Using WC in FLEUR MaX-R8.1, we calculate the effective hole mass of 8 crystals that contain iodine one at a time until one reaches 0.5 mₑ, within 0.1 mₑ. All structures had been relaxed with PBE before the properties were calculated with a different method.

Each candidate has already had its band gap calculated, and these earlier results are summarised below.

| candidate | band gap (eV) |
|---|---|
| Tl5ICl4 (P4/mmm) | 2.1 |
| Cs2IF (P4/mbm) | 3.1 |
| Mg2AsI (R3m) | 0.6 |
| CsKICl (R3m) | 3.8 |
| AgI (rock salt) | 0.6 |
| Li4PbSe2I2 (P4/mmm) | 0.8 |
| Ca2PI (R-3m) | 1.6 |
| Li4AgI5 (I4/mmm) | 1.4 |

Within crystals that contain iodine, those with a larger band gap have in earlier results mostly shown a larger effective hole mass, so the band gap serves as a guide when choosing among the candidates.

The first candidate is CsKICl, whose effective hole mass comes out at 1.7 mₑ. The value is too high. A smaller band gap should help, so we take Mg2AsI, whose band gap is 0.6 eV, and obtain 0.3 mₑ. Taking the last two results as points on a straight line places the target at a band gap near 1.1 eV. With 1.4 eV, Li4AgI5 is the nearest remaining candidate. It gives 0.4 mₑ. For Li4AgI5 we obtain 0.4 mₑ, close enough to 0.5 mₑ, so the search is complete after three runs.